Calculations with GLLB-SC in GPAW 26.7.0 are used, one candidate at a time, to find which of 9 crystals of space group Imm2 that contain sulfur reaches an effective electron mass of 0.16 mₑ, allowing 0.01 mₑ. The geometries are taken from an earlier relaxation carried out with PBEsol. Earlier calculations give the band gap of each candidate, as listed in the table below.

```
candidate	band gap (eV)
Zn2BeSeS2	4.3
CaZn2SeS2	3.6
Zn2HgSeS2	1.4
Zn5TeSe2S2	1.7
Cd3Se2S	1.7
Zn2CdSeS2	2.4
Cd5TeSe2S2	1.1
Cd3Te2S	1.3
MgZn2SeS2	3.8
```

Among crystals of space group Imm2 that contain sulfur, a larger band gap has generally gone together with a larger effective electron mass in earlier results, which helps to decide which candidate to try.

The crystal Zn2HgSeS2 comes first, and its effective electron mass turns out to be 0.12 mₑ. That is too low, so a crystal with a larger band gap is chosen next: Zn2CdSeS2, whose band gap is 2.4 eV. It gives 0.16 mₑ. This meets the target of 0.16 mₑ within the tolerance, so this crystal is the match, after two runs.